Question: which of 10 crystals of space group P3m1 has an effective electron mass of 0.04 mₑ, within 0.01 mₑ? The effective electron mass is calculated with PBE in GPAW, one candidate at a time. Before these calculations, the structures were relaxed with PBEsol. The table lists the minimum direct gap of each candidate. The values come from earlier calculations.

| candidate | minimum direct gap (eV) |
|---|---|
| GaInB2N4 | 0.59 |
| MgZn2CdO4 | 0.48 |
| Zn2CdTeS2 | 0.36 |
| Mg4Te3Se | 2.06 |
| Mg4TeSe2S | 1.68 |
| MgHgSe2 | 0.31 |
| MgCdSe2 | 1.39 |
| Zn6SeS5 | 1.67 |
| BaAlGeH | 1.21 |
| Al7GaN8 | 3.61 |

In crystals of space group P3m1, the effective electron mass is mostly larger where the minimum direct gap is larger. Earlier results show this, and we use it to choose.

MgCdSe2 is calculated first. It gives 0.13 mₑ. The last result is too high. So a crystal with a smaller minimum direct gap is next: MgHgSe2, with 0.31 eV. It gives 0.05 mₑ. The result is within the tolerance. The search ends with this crystal.